### Which of the crystals of space group I-4m2 has the wanted maximum zone-centre phonon frequency without LO shift

Which of 10 crystals of space group I-4m2 has a maximum zone-centre phonon frequency without LO shift of 461.0 cm⁻¹, within 20.0 cm⁻¹? The maximum zone-centre phonon frequency without LO shift is calculated for one candidate at a time with PBE in CP2K 2026.2. The bulk modulus of each candidate is known from earlier calculations. The table lists it.

```
candidate  bulk modulus (GPa)
AlB2AsP2                  115
Al2InBi3                   36
Si2Sn                      64
Si2Ge                      79
Cd3Se2S                    48
Al3AsP2                    76
NiPtSi                    187
Si2Ge3Sn                   62
In3SbP2                    50
YTaSi2O8                  200
```

Among crystals of space group I-4m2, those with a higher bulk modulus mostly have a higher maximum zone-centre phonon frequency without LO shift. Earlier results show this. The search uses it.

1. First comes Si2Sn, with a maximum zone-centre phonon frequency without LO shift of 427.6 cm⁻¹.
2. That is too low. The next candidate has a higher bulk modulus. It is Al3AsP2, at 76 GPa, and it gives 433.5 cm⁻¹.
3. A straight line through the last two results reaches the target at a bulk modulus near 132 GPa. The closest candidate still left is AlB2AsP2 (115 GPa), which gives 685.0 cm⁻¹.
4. Joining the last two results with a straight line gives a target bulk modulus of about 80 GPa. Next is Si2Ge, the closest left at 79 GPa. It gives 471.0 cm⁻¹.

This is the crystal sought. The search took four runs.